# Searching crystals that contain selenium for a wanted energy of the first bright exciton

The question is which of 8 crystals that contain selenium has an energy of the first bright exciton of 3.365 eV, within 0.040 eV. The energy of the first bright exciton is calculated for one candidate at a time with HSE06+BSE in VASP 6.6.1. The crystal structures had been relaxed with HSE06+D3 before these calculations. Each candidate's mean atomic mass is already available and appears in the table below.

```
candidate           mean atomic mass (u)
H4SeCN2 (P2_12_12)                 15.38
SeCO (R3m)                         35.66
H4SeCN2 (Pnma)                     15.38
H4SeCN2 (P-42_1m)                  15.38
Se2C (rutile)                      56.65
H3SeC4 (P2_1/c)                    16.25
Se2C (P4_2/mnm)                    56.65
SeC (Pnma)                         45.49
```

Earlier results for crystals that contain selenium show that those with a higher mean atomic mass mostly have a lower energy of the first bright exciton. This guides the choice of the next candidate.

I start with Se2C (P4_2/mnm), which gives 2.585 eV.

The result is below the target. I turn to a crystal with a lower mean atomic mass, SeCO (35.66 u), which gives 4.027 eV.

The last two results, on a straight line, call for a mean atomic mass near 45.30 u. SeC comes closest with 45.49 u and gives 3.346 eV.

The search is complete after three runs, since this crystal is the one that was looked for.